Objective: a density of states near the Fermi level of 0.564 states/eV per atom ± 0.007 states/eV per atom for Ti2SiPb (P-6m2), reached by adjusting the biaxial strain in the (0001) plane. Method: r2SCAN+rVV10, run in VASP. Prior to these calculations, all structures had been relaxed with PBEsol. The search is confined to -1.5, -1, -0.5 and 0 %, since runs are possible at these settings only.

Starting at 0 %, the result is 0.535 states/eV per atom. Setting -0.5 % was chosen next. The first run, at the end of the available range, had given a value below the target, which leaves only settings on one side. The run with -0.5 % gives 0.566 states/eV per atom. That meets the target of 0.564 states/eV per atom within the set tolerance, so no further runs are needed.